Target: a band gap of 1.220 eV, within 0.100 eV, among 11 crystals that contain scandium. Candidates are calculated sequentially with PBE in SIESTA. Earlier calculations give the following values of formation energy for the candidates.

| candidate | structure | formation energy (eV/atom) |
|---|---|---|
| LaScRu2O6 | R3 | −2.1148 |
| Sc2PbSe4 | Pnma | −1.4398 |
| Y3ScO6 | P3m1 | −3.5708 |
| ScZrRu6C2 | P4/mmm | −0.3508 |
| YScInN3 | P3m1 | −1.2750 |
| YSc2In2N5 | Immm | −1.1427 |
| Sc2Co3Ru3C2 | P-4m2 | −0.2900 |
| Mg3ScGaO6 | R3m | −2.6986 |
| Ba2ScNbO6 | Fm-3m | −3.2309 |
| ScMn6Ge2Sn4 | P6/mmm | −0.1846 |
| La3ScIn4 | I4mm | −0.4462 |

In earlier results for crystals that contain scandium, crystals whose formation energy is higher mostly have a band gap that is smaller. This trend steers the search.

For the first candidate, Mg3ScGaO6, the result is 2.461 eV.

As the value exceeds the target, a crystal with a higher formation energy is chosen next. This is Sc2PbSe4, at −1.4398 eV/atom, and the result is 1.222 eV.

This is the crystal the search was looking for, so it ends here.